The task is to find, among 10 films that contain arsenic, one whose ionisation energy equals 4.592 eV to within 0.020 eV. Candidates are calculated one after another with RPBE, using GPAW. All structures entered the calculations already relaxed, the relaxation having been done with PBE. Previous calculations have established the band gap of all the candidates, which are summarised in the table below.

\begin{tabular}{lrrr}
\hline
candidate & crystal structure & film & band gap (eV) \\
\hline
InAs(10-10) & wurtzite & 11.3 Å & 0.66 \\
Cd2AsCl(11-20) & P3m1 & 6.7 Å & 1.11 \\
GaInAsN(11-20) & P3m1 & 7.4 Å & 0.31 \\
Al3AsP2(100) & Pmn2\_1 & 3.9 Å & 2.21 \\
Ga2AsN(11-20) & P3m1 & 7.3 Å & 0.61 \\
AlAs(110) & zinc blende & 10.1 Å & 0.86 \\
Ga2AsP(110) & Pmc2\_1 & 10.3 Å & 1.36 \\
GaInAs2(11-20) & P3m1 & 8.4 Å & 1.19 \\
Ge15As2N18(0001) & – & 8 Å, As at the surface & 0.89 \\
AlIn2AsP2(11-20) & P3m1 & 6.2 Å & 0.73 \\
\hline
\end{tabular}

For films that contain arsenic, earlier work suggests a general tendency: where the band gap is larger, the ionisation energy is mostly higher as well. The search makes use of this.

For Ga2AsN(11-20), the first crystal examined, the result is 4.901 eV.

Too high, then. Moving to a smaller band gap leads to GaInAsN(11-20) (0.31 eV), for which the calculation returns 4.597 eV.

This crystal is therefore the one sought, and the search ends here.